### Finding the biaxial strain in its plane at which BiSbTe3 (single layer) reaches a chosen film height

This part asks at which biaxial strain in its plane the film height of BiSbTe3 (single layer) comes to 7.649 Å, with a tolerance of 0.030 Å. To answer this, calculations were run with PET-OMAD-S+D3(BJ) in UPET 0.3.1. It should be kept in mind that runs are possible only at -3, -1.5, 0, +1.5 and +3 %.

The value at 0 %, the first setting tried, is 7.435 Å. Because the result is too low and the direction is not yet known, a second run is made at +3 %. This gives 7.177 Å. From the last two runs, a straight line would reach the target near -2.5 %. Since the nearest available setting is -3 %, the next run uses it and gives 7.698 Å. With the target between the results for -3 % and 0 %, the setting -1.5 % is tried next. It gives 7.565 Å. No setting gives a result within the tolerance. The settings -3 % and -1.5 % are next to each other, and the target of 7.649 Å falls between their results. Of the two, -3 % comes closest with 7.698 Å, and a linear interpolation places the target at roughly -2.4 %.